## Selecting one of the crystals that contain niobium by its formation energy

Which of 14 crystals that contain niobium reaches a formation energy of -0.49 eV/atom, within 0.06 eV/atom? To answer this, I computed the formation energy of one candidate at a time with PBE in VASP 6.6.1. The candidates and their known mean atomic masses are shown in the table below.

```
candidate   structure  mean atomic mass (u)
NbCr2WN2         P4mm                    68
Hf5Ti5Nb2          Pc                   110
Nb2WMo           Cmm2                   116
Ti2NbCN2         P3m1                    38
NbGe3           Pm-3n                    78
NaSc2NbO6        P4mm                    30
NbMoAs4          C2/m                    81
NbCoRu2        P4/mmm                    88
Nb5MoAs3C3       P3m1                    68
NbW2Si6          C2/m                    70
Nb2WSnS8         C2/m                    62
TaNb5CN2           Cm                    76
NbVC2            Imma                    42
Cs3NbO8         I-42m                    52
```

Earlier results for crystals that contain niobium show that those with a higher mean atomic mass mostly have a higher formation energy. I used this trend to guide the choice of candidates.

1. I began with NbMoAs4 and found a formation energy of -0.18 eV/atom.
2. Since the result is above the target, the next candidate was NbCr2WN2, with a lower mean atomic mass of 68 u. This gave -0.47 eV/atom.

At -0.47 eV/atom, the -0.49 eV/atom target is met by NbCr2WN2. In all, the search required two runs.